The pressure required for a chosen density in LuScAl2O6 (P2_1/c)

Our task is to locate the pressure that brings the density of LuScAl2O6 (P2_1/c) to 6.01 g/cm³, within 0.02 g/cm³, by means of PBEsol calculations in VASP. The search is restricted to the settings at which runs can be performed, namely 0, 3, 6, 9 and 12 GPa.

At 0 GPa, the initial run gives 5.62 g/cm³. Because pressure raises the density, a result that is too low tells us on which side of the current setting to look. The next run uses 6 GPa and yields 5.85 g/cm³. Drawing a straight line through the two most recent points, we expect the target at roughly 10.2 GPa. The closest setting we can use is 9 GPa. It gives 5.94 g/cm³. A linear estimate from the last two results places the target near 11.3 GPa. We therefore run at 12 GPa, the nearest setting available, and obtain 6.02 g/cm³. This lies within the tolerance of the target, and the search ends here after four runs.